At which pressure does the volume per atom of TiWN2 (R-3m) come to 9.2 Å³, to within 0.1 Å³? This question is addressed through PET-OMAD-S calculations carried out in UPET 0.3.1. The runs are restricted to 0, 4, 8 and 16 GPa, and no other settings are available.

The initial run was made at 0 GPa and produced 9.6 Å³. The value obtained so far is too high. Since pressure lowers the volume per atom, the next run was made at 8 GPa, which gives 9.4 Å³. A linear estimate from the last two results places the target at about 16.0 GPa. The run was made at 16 GPa, the closest setting available, and yielded 9.2 Å³. The result is within the tolerance, so no further runs are required.